Worked example: searching films that contain sulfur for a target electron affinity

We are looking for an electron affinity of 3.08 eV, within 0.06 eV, among 14 films that contain sulfur. The electron affinity is calculated for one crystal at a time, with HSE06@PBE in GPAW 26.7.0. All crystal structures were first relaxed with LDA, and the calculations were then done on those structures. Here is the band gap of each candidate, taken from earlier calculations.

\begin{tabular}{lrrr}
\hline
candidate & crystal structure & film & band gap (eV) \\
\hline
K2PtS2(010) & Immm & 6.9 Å & 2.45 \\
AgGaS2(110) & I-42d & 4.0 Å & 3.63 \\
In2S3(0001) & R-3c & 5.8 Å & 2.36 \\
IrSbS(100) & Pmn2\_1 & 3.8 Å & 0.79 \\
Zn4SeS3(11-20) & P3m1 & 3.8 Å & 4.22 \\
MgHgS2(11-20) & R3m & 8.1 Å & 2.71 \\
Zr2TeSO2(100) & P2\_1 & 11.6 Å & 2.08 \\
PbS(001) & rock salt & 17.5 Å & 1.23 \\
ZrPbS3(010) & Pnma & 5.6 Å & 2.56 \\
Mg3ZnS4(110) & P4/mmm & 12.7 Å & 2.36 \\
ZnS(10-10) & P6\_3mc & 4.3 Å & 1.87 \\
MgSnTeS(11-20) & R3m & 18.3 Å & 0.81 \\
Zn2GeS4(101) & I-42m & 4.7 Å & 3.98 \\
MgSnSeS(11-20) & R3m & 3.9 Å & 3.04 \\
\hline
\end{tabular}

For films that contain sulfur, earlier results show the band gap and the electron affinity mostly moving in opposite directions, so a larger band gap suggests a smaller electron affinity. That guides our choice. First up is Zn4SeS3(11-20), with a result of 2.76 eV. Being below the target, the result points to a smaller band gap. For AgGaS2(110) (band gap 3.63 eV), the calculation gave 3.43 eV. Using a linear estimate through the last two points, we aim for a band gap of about 3.94 eV. That leads us to Zn2GeS4(101), with 3.98 eV, and the result is 3.10 eV. This crystal meets the target, and we have found it after three runs.